# Which of the crystals that contain tellurium has the wanted maximum zone-centre phonon frequency without LO shift

Among 11 crystals that contain tellurium, I looked for one with a maximum zone-centre phonon frequency without LO shift of 384.20 cm⁻¹, give or take 10.00 cm⁻¹. Each candidate was calculated separately with MACE-MPA-0 in MACE. From earlier calculations we already know the mean nearest-neighbour distance of every candidate:

| candidate | structure | mean nearest-neighbour distance (Å) |
|---|---|---|
| Mg6TeSeS4 | R3 | 2.5075 |
| Mg4TeO7 | F-43m | 1.9385 |
| CaZnTeSe | P3m1 | 2.6481 |
| AgSbTeSe | P3m1 | 2.9605 |
| LiGaTe2 | R3m | 2.6262 |
| Pb4Te2SeS | C2/m | 3.1177 |
| SnPb4Te3S2 | R-3m | 3.1334 |
| Al2TeSe | Fmmm | 2.6646 |
| MgZn3Te2Se2 | Pm | 2.5575 |
| HgCdTe2 | P6_3mc | 2.8791 |
| TaNbTe8 | P422 | 2.8945 |

Looking at earlier results for crystals that contain tellurium, those with a larger mean nearest-neighbour distance tend to have a lower maximum zone-centre phonon frequency without LO shift. I used that to pick candidates. I started with Pb4Te2SeS, which gives 160.78 cm⁻¹. That's too low, so next is a crystal with a smaller mean nearest-neighbour distance: LiGaTe2, at 2.6262 Å. It gives 390.04 cm⁻¹. It's within the tolerance, so this is the one. Total: two runs.